The aim is to find the biaxial strain in the (111) plane at which LaTe (rock salt) has a mean nearest-neighbour distance of 3.227 Å, to within 0.001 Å. The runs use MACE-MPA-0 in MACE. The settings available for the runs are -4.5, -3, -1.5 and 0 %, and no others.

At 0 %, the first result is 3.243 Å. Our value is too high, and stretching a crystal usually moves its atoms apart. The search therefore moves to −3 %, where we get 3.227 Å. The value lies within the tolerance of the target, so no further runs are needed.